The product of resistivity and mean free path of Mo (bcc) is to reach 6.064 ×10⁻¹⁶ Ω m² within 0.010 ×10⁻¹⁶ Ω m². The pressure needed is found by calculations with revPBE in FLEUR. The structures used had been relaxed with PBE. Only the settings 0, 1.5, 3 and 6 GPa are available for runs.

Run 1 at 0 GPa: 6.136 ×10⁻¹⁶ Ω m². The first run used the extreme setting, and its value was too high, so only settings on one side remain. Next is 3 GPa, giving 6.012 ×10⁻¹⁶ Ω m². By a straight line through the last two runs, the target lies at about 1.7 GPa. Run at 1.5 GPa, the nearest available: 6.067 ×10⁻¹⁶ Ω m². The search is complete after three runs, as this result lies within tolerance.